**Screening crystals of space group R3m for a chosen value of the volume per atom**

Which of 11 crystals of space group R3m has a volume per atom of 31.05 Å³, to within 0.80 Å³? We calculate the volume per atom with PET-OMAD-S in UPET 0.3.1, one candidate at a time.

As a guide, the following table lists the mean atomic mass of each candidate, which is known beforehand.

```
candidate,mean atomic mass (u)
HgZnTe2,130.29
NaMoSO,41.75
Sc3GaInN5,38.94
Zn4TeSeS2,66.53
B5As2P3,29.68
Nb3CN,60.95
Si5Ge4C,44.30
Cd5Te2Se3,105.42
Al2Ga3Sb3As2,77.83
In5Sb4P,109.21
GaIn6Sb7,115.07
```

In earlier results for crystals of space group R3m, candidates with a higher mean atomic mass have mostly had a larger volume per atom, which points the search in a useful direction.

We start with Al2Ga3Sb3As2, whose volume per atom comes out as 26.17 Å³. The result lies below the target. We therefore move to Cd5Te2Se3, with a higher mean atomic mass of 105.42 u, and obtain 30.51 Å³. For Cd5Te2Se3 we obtain 30.51 Å³, close enough to 31.05 Å³, and the search ends after two runs.